We look for a crystal among 12 films with (010) faces with a net spin moment per atom of 1.81 μB, to within 0.03 μB. Each run covers one candidate, with LDA in SIESTA. Before these calculations, all structures had been relaxed with PBEsol. For each candidate, the density of states near the Fermi level from earlier calculations is listed below.

```
candidate	crystal structure	film	DOS within 0.2 eV of the Fermi level (states/eV per atom)
Fe2Sb3P(010)	–	13 Å, P at the surface	0.7
FeTe2(010)	–	9 Å, Te at the surface	1.0
Zr2VN3(010)	Immm	6.7 Å	0.5
FeB4(010)	Pnnm	7.9 Å	0.4
Li2VMoO4(010)	C2/m	4.1 Å	0.3
TiTaAl3Co(010)	Amm2	3.8 Å	0.8
TiVO4(010)	Cmmm	9.8 Å	0.4
RbCuBr3(010)	Pbcn	12.2 Å	0.7
TaCrN2(010)	Cm	4.1 Å	0.8
FeNiB(010)	Ima2	10.0 Å	0.8
Co3PdPt2O6(010)	C2/m	12.7 Å	0.5
Fe3CoNiPd(010)	Amm2	7.3 Å	1.1
```

In earlier results for films with (010) faces, the net spin moment per atom is mostly larger where the density of states near the Fermi level is higher. This is used to pick candidates.

We start with FeTe2(010). Its net spin moment per atom comes out as 0.31 μB. The result is below the target, so the next candidate has a higher density of states near the Fermi level. Fe3CoNiPd(010), at 1.1 states/eV per atom, gives 1.81 μB. This is the crystal that was looked for, and the search ends.